## Effective electron mass of LiLa2FeO6 (R-3) as a function of biaxial strain in the (0001) plane

This search finds the biaxial strain in the (0001) plane that brings the effective electron mass of LiLa2FeO6 (R-3) to 1.613 mₑ, with a tolerance of 0.010 mₑ. All runs were done with r2SCAN in VASP. For this question, the choice is limited to -2.4, -1.2, 0, +1.2 and +2.4 %, since those are the only settings at which runs are possible.

At -2.4 %, the result is 1.373 mₑ.

We began at the edge of the range of settings, and the value fell short. The search can only continue on the remaining side, and the next candidate is 0 %, giving 1.493 mₑ.

A linear estimate from the last two runs puts the target near +2.4 %. We run at +2.4 %, the closest available setting, and get 1.614 mₑ.

This is acceptably close to the target of 1.613 mₑ, so the search is complete.